The task is to find the strain along [100] under uniaxial stress at which Ba2ZrTiO6 (P4/mmm) has a mean nearest-neighbour distance of 2.1614 Å, to within 0.0010 Å. The calculations use rigid-ion Morse in LAMMPS 22 Jul 2025. Keep in mind that runs exist only for -2, -1, 0, +1 and +2 %, so the answer must be one of these settings.

The first run, at -1 %, gives 2.1698 Å.

Because stretching a crystal usually moves its atoms apart, a result that is too high tells us which side to search on. The next run uses -2 % and gives 2.1614 Å. This is close enough to 2.1614 Å to stop, after two runs in total.